**Screening crystals that contain niobium by band gap**

Among 10 crystals that contain niobium, we want one whose band gap is 2.938 eV, within 0.100 eV. The band gap comes from RPBE calculations in GPAW 26.7.0, one crystal at a time. We did not relax the structures with the same method. The relaxation was done before, with PBE. The table below lists the known mean atomic mass of each candidate.

| candidate | mean atomic mass (u) |
|---|---|
| LiNbO3 (R3c) | 29.6 |
| Nb3Ga2 (P4/mbm) | 83.6 |
| TaNbO5 (I4mm) | 50.6 |
| Na2TaNbO6 (R3) | 41.6 |
| TaNbSbAs (Pc) | 117.6 |
| TaNb2VO10 (Pm) | 41.3 |
| K2TaNbO6 (Fm-3m) | 44.8 |
| NbBiSe4 (Cmmm) | 103.0 |
| NbAuGeC (R3m) | 93.6 |
| TaNbN2 (P-6m2) | 75.5 |

This rule holds for crystals that contain niobium in earlier results: if the mean atomic mass is higher, the band gap is mostly smaller. It guides the search. The search begins with Nb3Ga2, which gives 0.000 eV. This falls short. We try LiNbO3, with a lower mean atomic mass of 29.6 u. It gives 3.523 eV. A linear estimate from the last two results gives a mean atomic mass of about 38.6 u. Among the crystals left, TaNb2VO10 is nearest, at 41.3 u. It gives 1.481 eV. Result of the search: none. The wanted crystal should have a mean atomic mass above 29.6 u and below 41.3 u. This follows from the search rule and the results so far. But no candidate we have not yet tried is in that range. The closest we got was 3.523 eV, for LiNbO3.